# Search among sheets that contain antimony for a set interlayer binding energy

The aim is to find, among 14 sheets that contain antimony, one with an interlayer binding energy of 0.44 J/m² to within 0.01 J/m². Each candidate is calculated in turn with PBE+D3(BJ) in VASP. Below is the layer spacing of each candidate, as obtained in earlier calculations.

```
candidate                     form  layer spacing (Å)
BiSbTeSe2     parallel, Se over Sb              10.02
InSbTe2Se  turned 180°, Te over Se               9.80
BiSbTe2Se     parallel, Te over Bi              10.22
Sb2Te2Se      parallel, Te over Sb              10.16
Sb2TeSeS      parallel, Te over Sb               9.78
SbAsTeSe2  turned 180°, Se over As               9.60
Sb2TeSe2   turned 180°, Se over Se               9.79
ScGeSbSe4     parallel, Se over Sc              12.82
ScSbTe3    turned 180°, Te over Te              10.87
BiSbTe2S   turned 180°, Te over Te              10.78
InSbTe3    turned 180°, Te over Sb              10.01
GaSbTeSe2  turned 180°, Se over Sb               9.52
BiSbTe3    turned 180°, Te over Te              11.27
GaSbSe2S    turned 180°, Se over S               9.87
```

Earlier results for sheets that contain antimony show that those with a larger layer spacing mostly have a lower interlayer binding energy. This guides the choice of candidates.

The first candidate is BiSbTe2S, and its interlayer binding energy comes out as 0.24 J/m². Too low. The next choice is GaSbTeSe2, whose layer spacing of 9.52 Å is smaller, and its result is 0.44 J/m². With this, the crystal that was looked for is found.